**How a crystal with a target shear modulus is picked out from crystals of space group R-3c**

Among 9 crystals of space group R-3c, the one with a shear modulus of 132.82 GPa is to be found, to within 6.00 GPa. The candidates are calculated one at a time in VASP with r2SCAN.

The mean nearest-neighbour distance of each candidate is known from earlier calculations and is listed in the following table.

| candidate | mean nearest-neighbour distance (Å) |
|---|---|
| SO3 | 1.671 |
| La2O3 | 2.398 |
| TeO3 | 1.914 |
| WO3 | 1.906 |
| Ga2O3 | 1.932 |
| Sr3As2 | 3.082 |
| LaAlO3 | 2.025 |
| InF3 | 2.083 |
| Al2O3 | 1.855 |

The choice of candidates can be guided by earlier results for crystals of space group R-3c. In those, the shear modulus was mostly lower when the mean nearest-neighbour distance was larger.

The calculation is first made for WO3, giving 70.78 GPa. The result lies below the target. For this reason SO3 is taken next, as its mean nearest-neighbour distance is smaller (1.671 Å). A value of 231.07 GPa is obtained. By a linear estimate through the last two points, a mean nearest-neighbour distance of about 1.815 Å would be needed. Of the candidates not yet calculated, Al2O3 comes nearest, at 1.855 Å, and its result is 168.37 GPa. The search ends without a match. From the results obtained so far and the rule used to guide the search, the wanted crystal is expected to have a mean nearest-neighbour distance between 1.855 Å and 1.906 Å, but none of the untried candidates falls in that range. The closest result, 168.37 GPa, was obtained for Al2O3.